Which of these 10 crystals that contain selenium has an effective hole mass of 0.25 mₑ, within 0.03 mₑ? The effective hole mass is calculated with LDA in Quantum ESPRESSO, one candidate at a time. Before these calculations, all structures had been relaxed with r2SCAN.

The table below lists the band gap of each candidate, taken from earlier calculations.

| candidate | band gap (eV) |
|---|---|
| La2HSeSF (P3m1) | 1.7 |
| Pb5Te2SeS2 (I4mm) | 0.6 |
| MgSc4ZnSe8 (F-43m) | 0.4 |
| Mg2Zn2SeS3 (Pmm2) | 2.0 |
| Zn5SeS4 (I-4m2) | 1.6 |
| CuSeCN (P6_3mc) | 1.7 |
| La2HSe2F (P-6m2) | 1.7 |
| Mg3Cd3Te5Se (P3m1) | 0.5 |
| Zn4SeS3 (Pmm2) | 1.5 |
| MgSc2Se4 (spinel) | 0.9 |

The choice here is guided by earlier results for crystals that contain selenium, where a larger band gap has mostly come with a larger effective hole mass.

1. First up is Zn4SeS3, with a result of 0.31 mₑ.
2. Too high. Moving to a smaller band gap, the next choice is MgSc2Se4 (0.9 eV), which yields 0.40 mₑ.
3. This does not follow the rule of thumb: MgSc2Se4 moves away from the target. Other factors besides the band gap play a part, so more candidates are tried. Since the result is above the target, a crystal with a smaller band gap comes next. Pb5Te2SeS2, at 0.6 eV, gives 0.30 mₑ.
4. Drawing a straight line through the two latest results, the target should lie near a band gap of 0.5 eV. The closest remaining candidate is Mg3Cd3Te5Se (0.5 eV), which yields 0.25 mₑ.

The result falls within the tolerance, so this crystal is the answer and no more candidates need checking.